Using UPET 0.3.1 with PET-OMat-S, we look for the share of Te replaced by Se at which the formation energy of CdSn2Pb3Te6 (Cmmm) comes to −0.502 eV/atom, to within 0.008 eV/atom. Runs are possible only at 0, 33.3, 50, 83.3 and 100 %.

With 33.3 % as the starting point, the value is −0.373 eV/atom. With the value above target and no direction yet known, a run at 50 % follows and yields −0.403 eV/atom. Not yet far enough. At 83.3 %, further along, the value is −0.462 eV/atom. Right direction, but short of the target. Going on to 100 % gives −0.498 eV/atom. The target of −0.502 eV/atom is met within the tolerance, and the search is complete after four runs.